## Tuning the density of Ta5MoC6 (C2/m) by varying the pressure

To find the pressure at which Ta5MoC6 (C2/m) has a density of 14.6 g/cm³ (within 0.1 g/cm³), I ran LDA calculations in SIESTA 5.4.2. Only 0, 5, 10 and 20 GPa are available as settings for the runs.

At 0 GPa, the first calculation gives 13.9 g/cm³.
So far the value is too low. The next setting follows from the fact that pressure raises the density, which points to 5 GPa. Its result is 14.1 g/cm³.
From the last two runs, a linear estimate lands at about 17.5 GPa. At 20 GPa, the closest setting available, the result is 14.6 g/cm³.
The value is acceptably close to 14.6 g/cm³, so no further runs are needed.